The pressure is sought at which In3Ag3Sn2 (Pmm2) has a lattice parameter b of 6.30 Å, within 0.01 Å, using calculations with PBE in VASP 6.6.1. No settings other than 0, 1, 2 and 4 GPa were accessible to the calculations.

A first calculation at 2 GPa gives 6.24 Å.

The value so far is too low. Since pressure usually shortens the lattice parameters, the next setting is 0 GPa, which gives 6.36 Å.

A straight line through the last two runs reaches the target at about 1.0 GPa. The nearest available setting, 1 GPa, gives 6.30 Å.

With 6.30 Å at 1 GPa, the target is met after three runs.